Goal: find the number of layers at which the minimum direct gap of HfS2 (CdI2 type) reaches 1.876 eV, within 0.010 eV. Calculations with PBEsol in CP2K answer this. Relaxation was done separately, with PBE+D3(BJ), ahead of these calculations. Possible settings: 1, 2, 3 and 5 layers only.

Starting at 1 layer: 2.071 eV. Result too high at the extreme setting used first. Only one side is left to try, starting with 3 layers: 1.881 eV. Close enough to 1.876 eV, and the search stops here.